Adjusting the minimum direct gap of WSeS (P-3m1) by number of layers

This section follows a search for the number of layers at which the minimum direct gap of WSeS (P-3m1) equals 1.756 eV within 0.004 eV, using optB88-vdW in SIESTA. Before these calculations, the structures were relaxed with a different method, PBE+D3(BJ). We cannot choose the setting freely, because runs are possible only at 1, 2, 3 and 5 layers.

Our first run is at 2 layers. It gives 1.785 eV. Too high, then. To learn which way to go, a second run is made at 5 layers, and it gives 1.756 eV. Since this lies within the tolerance, no further runs are needed. In total the search took two runs.